# Finding the pressure that sets the mean nearest-neighbour distance of SiGeSn2 (R3m)

At which pressure does the mean nearest-neighbour distance of SiGeSn2 (R3m) reach 2.503 Å, within 0.001 Å? We answer this with PBEsol calculations in VASP 6.6.1. The available settings are 0, 0.5, 1 and 1.5 GPa. No other settings can be run.

At 0 GPa, the first run gives 2.510 Å.

So far the result is too high. We know that pressure usually brings the atoms closer together. This points to 0.5 GPa, which gives 2.503 Å.

The value is close enough. The search ends after two runs.